The task was to find, by calculation with HSE06@PBE in GPAW, the biaxial strain in the (0001) plane at which HfSnO4 (P-3m1) has a band gap of 4.072 eV within 0.040 eV. Before these calculations, the structures had been relaxed with PBE+D3(BJ). I should say that runs are possible at -2, -1, 0, +1 and +2 % and at nothing in between.

The first setting tried was +1 %, and it gave 3.448 eV. That is too low, and from one run alone it isn't clear which way to go, so the second run was at 0 %. It gave 3.660 eV. The linear estimate from the two latest runs is about -1.9 %. At -2 %, the nearest setting available, the result was 4.056 eV. That meets the target within the tolerance, so there was no need to go further. In all, the search used three runs.